This search looks for the biaxial strain in its plane that brings the minimum optical phonon frequency of NbSe2 (single layer) to 120.31 cm⁻¹, to within 0.50 cm⁻¹, using PBEsol in VASP 6.6.1. Because runs can only be performed at 0, +1.2, +2.4 and +3.6 %, the question comes down to choosing among these settings.

The search begins at 0 %, where the result is 129.64 cm⁻¹.

The search began at the edge of the range, where the result turned out too high. That narrowed the options to settings on one side only, and the following run, with +2.4 %, gives 124.55 cm⁻¹.

A linear estimate from the last two runs points to roughly +4.4 %, so the next run uses the nearest available setting, +3.6 %, and yields 120.56 cm⁻¹.

That is within the tolerance, so the search ends there, after three runs.

The table below lists every run described above, in the order in which it was carried out.

| strain (%) | min. optical phonon at Γ (cm⁻¹) |
|---|---|
| 0 | 129.64 |
| 2.4 | 124.55 |
| 3.6 | 120.56 |